Search among crystals that contain boron for a specified mean nearest-neighbour distance

Which of 9 crystals that contain boron has a mean nearest-neighbour distance of 2.106 Å, within 0.020 Å? The mean nearest-neighbour distance is calculated with MACE-MPA-0 in MACE, one candidate at a time.

The candidates are listed below together with their known mean atomic mass.

\begin{tabular}{lr}
\hline
candidate & mean atomic mass (u) \\
\hline
ScB3O6 (C2) & 17 \\
Na7AgB4O10 (P1) & 21 \\
ReMoB2 (I4\_1md) & 76 \\
SiPbB2O6 (R-3) & 35 \\
GdPd3B (Pm-3m) & 97 \\
ScInB4N6 (P3m1) & 24 \\
AlGa2B3P3N3 (P31m) & 28 \\
GaSnBO4 (Pnma) & 38 \\
LaB6 (Pm-3m) & 29 \\
\hline
\end{tabular}

For crystals that contain boron, a larger mean nearest-neighbour distance has mostly been found together with a higher mean atomic mass in earlier results, and candidates are chosen on this basis.

For ScInB4N6, the first candidate, a mean nearest-neighbour distance of 1.638 Å is calculated. Too low a value calls for a higher mean atomic mass, and ReMoB2, with 76 u, is calculated next, yielding 2.065 Å. Since the result is too low, a higher mean atomic mass is required. The candidate GdPd3B (97 u) gives 2.345 Å. On the basis of the results obtained and the rule by which the search was guided, the wanted crystal is expected to have a mean atomic mass between 76 u and 97 u. No untried candidate falls within this range, and the search is therefore closed without a match. The closest result, 2.065 Å, was obtained for ReMoB2.